TiAl8CuRh2 (Cmmm): strain along [001] under uniaxial stress needed for a given density

The strain along [001] under uniaxial stress is sought at which the density of TiAl8CuRh2 (Cmmm) comes to 4.333 g/cm³, to within 0.007 g/cm³. Runs use PET-OMAD-S with UPET. The entries for this crystal cover -1.5, 0, +1.5 and +3 % and no other settings.

A first calculation at 0 % yields 4.294 g/cm³. So far the value is too low. It is known that stretching a crystal usually lowers its density. Accordingly -1.5 % is tried next and yields 4.337 g/cm³. The result lies within the tolerance, and the search stops here.